The aim here is to find the strain along [100] under uniaxial stress at which Ta3Si4Ge2 (C2) has a density of 9.788 g/cm³, to within 0.010 g/cm³. The runs were done with PBE in VASP 6.6.1. Bear in mind that we can only look at -2, -1, 0, +1 and +2 %, since those are the settings for which runs can be done here.

Starting from 0 %, the first result is 9.694 g/cm³. The value so far is too low. Since stretching a crystal usually lowers its density, the next setting to try is −2 %, which gives 9.820 g/cm³. Since the runs at −2 % and 0 % bracket the target, we tried −1 %, which lies between them, and obtained 9.758 g/cm³. No setting reaches the target within the tolerance. The target of 9.788 g/cm³ lies between the results for −2 % and −1 %, which are neighbours, but neither is close enough. The nearer one is −1 %, with 9.758 g/cm³. A straight line between the two results would hit the target at about −1.5 %.